The band gap of sheets that contain gallium and the search for a target value

We searched 10 sheets that contain gallium for one with a band gap of 0.79 eV, within 0.08 eV. Each candidate was calculated in turn with LDA in SIESTA.

We list below the mean nearest-neighbour distance of each candidate. The values come from earlier calculations.

```
candidate                       form  mean nearest-neighbour distance (Å)
GaIn2Te4                    2 layers                                 2.77
GaIn3SeS3               single layer                                 2.46
Ga6Te3SeS2              single layer                                 2.44
Ga2InSb3Te9             single layer                                 2.89
GaIn2Se3                    2 layers                                 2.51
GaIn3Te2Se2                 2 layers                                 2.63
Ga3In3Se4S2             single layer                                 2.46
Ga2TeSe      turned 180°, Te over Ga                                 2.49
GaInTeSe                single layer                                 2.60
Ga4Te2SeS               single layer                                 2.45
```

Earlier results for sheets that contain gallium show that those with a larger mean nearest-neighbour distance mostly have a smaller band gap. We used this to guide the choice.

For GaIn2Te4, the first candidate, the band gap is 0.00 eV. The value is too low. The next candidate, GaInTeSe, has a smaller mean nearest-neighbour distance of 2.60 Å and gives 1.19 eV. A straight line through the last two results points to a mean nearest-neighbour distance near 2.66 Å. The nearest candidate left is GaIn3Te2Se2 (2.63 Å), and it gives 0.81 eV. It is therefore the crystal we were looking for. The search took three runs.